# Which isotropic strain gives Lu (hcp) the wanted pressure

We search for the isotropic strain that brings the pressure of Lu (hcp) to −2.3 GPa, with a tolerance of 0.1 GPa. Each run uses PBEsol in the unnamed code. Only the settings -3, -2.5, -2, -1.5, -1, -0.5, +0.5, +1, +1.5, +2, +2.5 and +3 % are available for runs.

At −0.5 %, the first calculation yields 0.8 GPa. It is known that compressing the lattice raises the pressure. The value so far is too high, so the next run uses +3 %, with a result of −3.8 GPa. Fitting a straight line to the last two results puts the target near +1.86 %. The run at +2 %, the nearest setting, gives −2.7 GPa. A straight line through the last two runs reaches the target at about +1.64 %. The nearest available setting is +1.5 %, which gives −2.0 GPa. The target of −2.3 GPa falls between the results for +1.5 % and +2 %. These are neighbouring settings, and no setting between them is available. Neither result is close enough. The nearest is +1.5 %, with −2.0 GPa, and a straight line between the two results reaches the target at roughly +1.71 %.